Finding the pressure that gives PtRuS4 (Cmmm) the wanted mean nearest-neighbour distance

The question here is what pressure brings the mean nearest-neighbour distance of PtRuS4 (Cmmm) to 2.3283 Å, to within 0.0030 Å. Calculations with PBE in CP2K answer it. The settings we could run are 0, 3, 6 and 9 GPa. Nothing in between was computed.

The first calculation, at 0 GPa, gives 2.3488 Å. The value so far is too high. Since pressure usually brings the atoms closer together, the next run goes to 3 GPa, which gives 2.3300 Å. Good enough. The search ends here, after two runs in total.